## Searching crystals of two elements for a target transverse speed of sound

The aim is to find, among 10 crystals of two elements, a crystal whose transverse speed of sound is 4.93 km/s within 0.08 km/s. We use SevenNet-l3i5 in SevenNet and calculate one candidate at a time.

For each candidate the volume per atom is already known from earlier calculations:

```
candidate	structure	volume per atom (Å³)
TiO2	rutile	10.7
NbMo3	Cmmm	16.4
SrTl	CsCl type	34.8
Si7Ge5	P3m1	21.7
MnF2	P4_2/mnm	13.8
TiW6	C2/m	16.2
InPt3	Cu3Au type	16.7
NbMo3	P2/m	16.4
Nb2C	CdI2 type	14.3
Ta2Br	C2/m	19.6
```

Earlier results for crystals of two elements show that those with a larger volume per atom mostly have a lower transverse speed of sound. This guides the choice of candidates.

For Nb2C, the first candidate, the transverse speed of sound is 3.17 km/s. Too low, so we pick a smaller volume per atom. For TiO2, with 10.7 Å³, we get 4.93 km/s. The search ends here, since this crystal is the one sought.